The question here is which of 8 crystals that contain lanthanum has a net spin moment per atom of 0.68 μB, within 0.02 μB. We calculate the net spin moment per atom for one candidate at a time with SCAN in VASP. The structures used here come from an earlier relaxation with PBE. The table below lists the density of states near the Fermi level for each candidate, as found in earlier calculations.

| candidate | DOS within 0.2 eV of the Fermi level (states/eV per atom) |
|---|---|
| LaTiAl2O6 (P-3m1) | 0.340 |
| LaFeSe3 (cubic perovskite) | 0.715 |
| LaMnPb2 (I4/mmm) | 0.530 |
| LaV2AgO6 (P4/mmm) | 0.245 |
| LaFeTe3 (cubic perovskite) | 1.204 |
| LaFeS3 (cubic perovskite) | 0.537 |
| LaRuBi2O6 (R3) | 0.374 |
| LaYTi2O6 (Pm) | 0.172 |

In earlier results for crystals that contain lanthanum, the crystals with a larger net spin moment per atom were mostly the ones with a higher density of states near the Fermi level, so we use the density of states near the Fermi level to guide the search.

The first candidate is LaYTi2O6, and its net spin moment per atom comes out as 0.20 μB.

That is too low. The next candidate, LaFeS3, has a higher density of states near the Fermi level (0.537 states/eV per atom) and gives 0.70 μB.

So this crystal matches within the tolerance, and the search stops here.